We need the strain along [010] under uniaxial stress that brings the uniaxial stress of In4SbAs2P (Amm2) to -1.12 GPa, within 0.10 GPa. Runs are made with PBE in SIESTA. Results can be obtained only for -1.6, -0.8, +0.8 and +1.6 %.

At +1.6 %, the first calculation gives 1.02 GPa.
Current result: too high. From physics, more stretching needs more tensile stress. So the search moves to -0.8 %. Result: -0.54 GPa.
A linear estimate puts the target near -1.69 %. The run at -1.6 %, the nearest available, gives -1.09 GPa.
That meets the target of -1.12 GPa within the tolerance. No further runs are needed.